Among 8 crystals of four elements, we look for one with an elastic constant C12 of 26.01 GPa, within 0.30 GPa. Each candidate is calculated in turn, using r2SCAN+D3(BJ) in VASP 6.6.1. Earlier calculations give the following values of formation energy for the candidates.

| candidate | formation energy (eV/atom) |
|---|---|
| Al4TeSeS2 (P3m1) | -0.775 |
| AlSiPS (P3m1) | -0.617 |
| In4TeSeS2 (P3m1) | -0.619 |
| Al3GaSb2P2 (P-4m2) | -0.398 |
| AlGePS (P3m1) | -0.558 |
| Al4TeSe2S (P3m1) | -0.730 |
| AlSnPS (P3m1) | -0.477 |
| Ga4TeSeS2 (P3m1) | -0.630 |

Earlier results for crystals of four elements show that those with a higher formation energy mostly have a higher elastic constant C12. This guides the choice of the next candidate. Our first choice is Al3GaSb2P2. Its elastic constant C12 is 29.53 GPa. To bring the value down, we pick AlGePS, whose formation energy of -0.558 eV/atom is lower. This yields 32.17 GPa. This is a step in the wrong direction: AlGePS departs from the target despite the rule of thumb. So the formation energy does not decide everything, and we carry on. To bring the value down, we pick Al4TeSe2S, whose formation energy of -0.730 eV/atom is lower. This yields 25.85 GPa. This is the crystal we were looking for, and the search ends here.